Locating the pressure at which AlBAs2 (R3m) attains a required lattice parameter a

At which pressure does the lattice parameter a of AlBAs2 (R3m) come to 3.45 Å within 0.01 Å? This was determined from a series of PBE+D3(BJ) calculations performed with Quantum ESPRESSO 7.5. Runs are available at 0, 5, 10, 15 and 20 GPa and at no other settings.

A calculation at 10 GPa gives a value of 3.55 Å. The current value is too high. As pressure usually shortens the lattice parameters, the appropriate next setting is 20 GPa, and this yields 3.45 Å. With the target of 3.45 Å now matched within the tolerance, the search ends after two runs.